### Setting the lattice parameter b of Si7Ge3 (Imm2) with the share of Ge replaced by C: a worked example

The target is a lattice parameter b of 17.8400 Å for Si7Ge3 (Imm2). A deviation of up to 0.1000 Å is acceptable. We change the share of Ge replaced by C and calculate with PET-OMAD-S in UPET 0.3.1. Only the following settings can be chosen for a run: 0, 33.3, 66.7 and 100 %.

We begin at 0 %. The first run gives 19.4168 Å.

The first run sat at one end of the range of settings, and its result came out too high. That leaves settings on one side only. The next run, at 33.3 %, gives 18.6808 Å.

The last two runs define a straight line. That line hits the target near 71 %. We run at 66.7 %, the nearest setting, and obtain 17.7929 Å.

66.7 % is the answer. It gives 17.7929 Å, which meets the target of 17.8400 Å. This took three runs.